**Reaching a target lattice parameter c for BaNi2As2 (I4/mmm) by varying the pressure**

At which pressure does the lattice parameter c of BaNi2As2 (I4/mmm) reach 11.5480 Å, within 0.0900 Å? We answer this with PBEsol calculations in CP2K. The calculations are limited to a fixed set of settings, namely 0, 4, 8 and 16 GPa.

Our first run is at 4 GPa and gives 11.1790 Å. It is well established that pressure usually shortens the lattice parameters. With the current value too low, the sensible next choice is 0 GPa, and it yields 11.5924 Å. This meets the tolerance, and the search ends here, having taken two runs in total.